MoTeSe (single layer): the biaxial strain in its plane that gives a chosen band gap

Calculations with LDA in Quantum ESPRESSO are used to find the biaxial strain in its plane that brings the band gap of MoTeSe (single layer) to 0.821 eV, within 0.020 eV. All structures used here had first been relaxed with r2SCAN. Calculations can be done at 0, +1.2, +2.4 and +3.6 % and at no other setting.

A first calculation at +2.4 % yields 0.972 eV. With the value too high and the direction unknown after one run, the next run is at 0 %. It yields 1.132 eV.

A linear estimate from the last two runs puts the target at about +4.7 %. The nearest available setting, +3.6 %, gives 0.815 eV. With this value the target of 0.821 eV is met, and no further run is needed.